Searching crystals that contain nitrogen for a target band gap

This search looks for a band gap of 1.94 eV, within 0.09 eV, among 10 crystals that contain nitrogen. Each candidate is calculated in turn with G0W0@PBE in VASP 6.6.1. We used structures relaxed previously with PBE.

The mean atomic mass is already known for every candidate, as listed below.

<table>
<tr><th>candidate</th><th>structure</th><th>mean atomic mass (u)</th></tr>
<tr><td>YScInN3</td><td>P3m1</td><td>48.5</td></tr>
<tr><td>ScAlIn2N4</td><td>Cm</td><td>44.7</td></tr>
<tr><td>YGaN2</td><td>Cm</td><td>46.7</td></tr>
<tr><td>Sr3SbN</td><td>Pm-3m</td><td>79.7</td></tr>
<tr><td>ScInPN</td><td>P3m1</td><td>51.2</td></tr>
<tr><td>Li3N</td><td>P6/mmm</td><td>8.7</td></tr>
<tr><td>YAlN2</td><td>R-3m</td><td>36.0</td></tr>
<tr><td>ScAl3N4</td><td>P-43m</td><td>22.7</td></tr>
<tr><td>Ca2HN</td><td>P-3m1</td><td>23.8</td></tr>
<tr><td>Li6Br3N</td><td>C2/m</td><td>29.5</td></tr>
</table>

Previous results on crystals that contain nitrogen indicate that the band gap is mostly smaller where the mean atomic mass is higher. The search relies on this trend. The first candidate is ScInPN. Its band gap comes out as 1.69 eV. The result is too low. We therefore pick a crystal with a lower mean atomic mass: YGaN2, at 46.7 u. It gives 2.30 eV. By a linear estimate, the target corresponds to a mean atomic mass of about 49.4 u. YScInN3, at 48.5 u, is the nearest remaining choice. It yields 1.99 eV. This lies within the tolerance, so this crystal is the one looked for.